Screening crystals that contain silicon for a target longitudinal speed of sound

Which of 14 crystals that contain silicon has a longitudinal speed of sound of 5.392 km/s, within 0.100 km/s? Runs with MACE-MPA-0 in MACE 0.3.16 test one candidate at a time.

Each candidate's mean atomic mass is already available:

| candidate | structure | mean atomic mass (u) |
|---|---|---|
| LuNbSiGeO8 | I-4m2 | 41 |
| TiCrSiN | R3m | 35 |
| Zn4Si3GeO12 | R3 | 31 |
| Mg2SiSnO6 | Cc | 29 |
| Si5SnC6 | P3m1 | 28 |
| Y2Si3N4O3 | P-42_1m | 31 |
| ScIrSi3 | I4mm | 64 |
| PtRu3Si2Ge2 | Amm2 | 87 |
| Zr2HfTa5Si4 | Cmm2 | 115 |
| YAlSi2O7 | C2 | 26 |
| Ni2SiGe | Pmm2 | 55 |
| ZnSiBiSb | I2_12_12_1 | 106 |
| HfSiSn2O8 | P-1 | 48 |
| Ru2SiGe | Pmn2_1 | 76 |

Earlier results for crystals that contain silicon show a trend. Those with a higher mean atomic mass mostly have a lower longitudinal speed of sound. This guides the choice of candidates. Run 1 is for TiCrSiN. It gives 6.683 km/s. This is too high. The next choice is Ni2SiGe, whose mean atomic mass is higher, at 55 u. It gives 5.602 km/s. A straight line through the last two results puts the target at a mean atomic mass of about 59 u. Closest among those left is ScIrSi3 (64 u), which gives 5.348 km/s. The result is within the tolerance. This crystal is the answer. The search took three runs.